## The effective electron mass of crystals that contain germanium: locating a target value

Which of the 11 crystals that contain germanium has an effective electron mass of 0.43 mₑ? A result within 0.02 mₑ is accepted, and the effective electron mass is obtained for each candidate separately from LDA calculations in VASP. Prior to these calculations, each crystal structure was relaxed with PBE. Earlier calculations provide the band gap for every candidate, as given in the following table.

```
candidate   structure  band gap (eV)
SiGeSnN4           Cm          1.161
Ba6SiGeO10      I-42m          2.921
SiGe3N4O2          P1          3.026
ZrSiGeO6           P2          4.222
Ge3N4           Fd-3m          1.908
ZrHfSiGeO8         P2          3.190
Si2GeO6          C222          4.320
ZrGe2O6          C222          3.739
HfSi2GeO8       I-4m2          1.226
GeO2           I4/mmm          2.542
HfGeO4           Pmmn          1.602
```

Earlier results for crystals that contain germanium show that those with a larger band gap mostly have a larger effective electron mass. This is used to guide the choice of the next candidate.

The first candidate chosen is SiGeSnN4. Its effective electron mass is calculated as 0.20 mₑ. The value lies below the target. A candidate with a larger band gap is therefore needed, and GeO2, with 2.542 eV, is calculated, giving 0.34 mₑ. If the last two results are joined by a straight line, the target corresponds to a band gap of roughly 3.430 eV. Among those not yet calculated, ZrHfSiGeO8 (3.190 eV) is nearest, and the result is 0.67 mₑ. From a linear estimate based on the last two results, the target should be met at a band gap near 2.719 eV. The closest candidate left is Ba6SiGeO10, with 2.921 eV, for which 0.44 mₑ is obtained. This result is within the tolerance of the target, so the search among the crystals is complete.